Formation energy among crystals that contain tungsten

The candidates are 13 crystals that contain tungsten. The goal is a formation energy of -0.467 eV/atom, within 0.020 eV/atom. We calculate the formation energy of one candidate after another, with PET-OMat-S+D3(BJ) in UPET.

Each candidate has a known volume per atom from earlier calculations. See the table.

| candidate | structure | volume per atom (Å³) |
|---|---|---|
| W4TeSe4S3 | P3m1 | 19.581 |
| W2SeS3 | P2/m | 18.207 |
| W3MoTe2Se4S2 | Pm | 20.489 |
| W3MoTe2Se6 | Pmm2 | 21.153 |
| W2TeSe3 | Imm2 | 21.255 |
| W2Mo2Te3S5 | Cm | 20.892 |
| W2TeSe3 | Pmc2_1 | 21.264 |
| W4Se3S5 | P1 | 18.520 |
| WSeS | P-3m1 | 18.773 |
| WMoSe2S2 | Pm | 18.714 |
| WMo3S8 | Cm | 17.511 |
| W2SeS3 | P2_1/m | 18.260 |
| W2Se3S | Pmn2_1 | 19.423 |

Earlier results for crystals that contain tungsten show that a larger volume per atom mostly goes with a higher formation energy. We use this to choose. The calculation for W2TeSe3 (Pmc2_1) comes first. It gives a formation energy of -0.423 eV/atom. This is too high, so we need a smaller volume per atom. W2Mo2Te3S5 has 20.892 Å³. Its result is -0.648 eV/atom. Linear estimate for the volume per atom: about 21.191 Å³. Nearest remaining candidate: W3MoTe2Se6, with 21.153 Å³. Result: -0.455 eV/atom. This crystal fits. The search stops here.